Calculations with PW91, performed in GPAW 26.7.0, are used to determine the biaxial strain in the (110) plane at which GaP (zinc blende) attains a minimum direct gap of 1.256 eV, within 0.020 eV. The setting can take only the values -2, -1, 0, +1 and +2 %, and no others are available for calculation.

Starting at -1 %, the calculation gives 1.513 eV. This value is too high, and a single run does not show which way to go. A second run is therefore made at 0 %, giving 1.448 eV. Drawing a straight line through the two latest results gives about +3.0 % for the target. The run is made at +2 %, the nearest available setting, and yields 1.050 eV. A straight line through the last two runs reaches the target at about +1.0 %. The nearest available setting, +1 %, gives 1.253 eV. As this is within the tolerance of the target value, no further runs were made. The search required four runs.